At which pressure does the lattice parameter b of InAu (Cmmm) reach 5.28 Å, within 0.01 Å? We answer this with PBE calculations in GPAW. In this exercise, calculations are limited to 0, 1.5, 3, 4.5 and 6 GPa.

We start at 0 GPa and get 5.74 Å.

At this point the result is too high, and pressure usually shortens the lattice parameters. The search therefore continues with 3 GPa, which yields 5.29 Å. The result is within the tolerance, and the search is finished after two runs.